# Finding the biaxial strain in the (100) plane at which Bi2Sb4Te8Se (Cm) reaches a target volume per atom

Calculations with SevenNet-l3i5+D3(BJ) in SevenNet 0.13.0 are used to find the biaxial strain in the (100) plane at which the volume per atom of Bi2Sb4Te8Se (Cm) equals 32.25 Å³ to within 0.05 Å³. Within this work, runs are possible at 0, +1.5, +3 and +4.5 % and at no other settings.

First, 0 % is tried, giving 31.58 Å³.

It is known that stretching a crystal usually gives it more volume. With the present value too low, the next run therefore uses +3 %, which yields 32.28 Å³. With this value inside the tolerance, the search is complete after two runs.